### Selecting from crystals of four elements by maximum zone-centre phonon frequency without LO shift

Among 14 crystals of four elements, we look for a maximum zone-centre phonon frequency without LO shift of 615.3 cm⁻¹, allowing a tolerance of 20.0 cm⁻¹. The maximum zone-centre phonon frequency without LO shift is computed with MACE-MPA-0+D3(BJ) in MACE, one candidate at a time. The mean nearest-neighbour distance of each candidate is known from earlier calculations and is listed in the following table.

| candidate | structure | mean nearest-neighbour distance (Å) |
|---|---|---|
| GaInTeSe | P-6m2 | 2.65 |
| AlGaCu2O4 | R-3m | 1.89 |
| GaIn3Cu4O8 | C2/m | 1.92 |
| Na2TaNbO6 | R3 | 2.02 |
| LuTaSi2O8 | I-4 | 1.74 |
| YSc3InN5 | R3m | 2.28 |
| AgAuI2O8 | R3m | 1.87 |
| Ba2TaBiO6 | R-3 | 2.19 |
| BaCaHf2O6 | P4/mmm | 2.23 |
| ZrHfSn2S8 | C2/m | 2.56 |
| LaScHf2O7 | C2 | 2.02 |
| Ba3Ti2SnO9 | Cmmm | 2.16 |
| LaYAl2O6 | R32 | 1.99 |
| BaCaSb4O12 | P-31m | 2.07 |

For crystals of four elements, earlier results indicate that the maximum zone-centre phonon frequency without LO shift is mostly lower when the mean nearest-neighbour distance is larger. The search makes use of this.

We start with BaCaHf2O6, which gives 811.4 cm⁻¹.

The result lies above the target. Moving to a larger mean nearest-neighbour distance, we calculate ZrHfSn2S8 (mean nearest-neighbour distance 2.56 Å) and find 333.4 cm⁻¹.

The last two results define a straight line that reaches the target at a mean nearest-neighbour distance of about 2.37 Å. The nearest candidate still available is YSc3InN5, with 2.28 Å, and its result is 604.8 cm⁻¹.

This value agrees with the target of 615.3 cm⁻¹ within the tolerance, so this crystal is the one looked for.